I need the biaxial strain in the (0001) plane at which Ba2LaTaO6 (R-3) has a minimum direct gap of 3.676 eV, with a tolerance of 0.020 eV. To find it I ran PBE calculations in VASP at several settings. For this check, calculations are possible at 0, +1, +2 and +3 % only, and I cannot add intermediate settings.

At 0 % the result is 3.753 eV.

The first run was at the end of the setting range, and its value was too high. With only one direction left, I moved to +1 %, which gave 3.683 eV.

That is within tolerance, so I stopped there.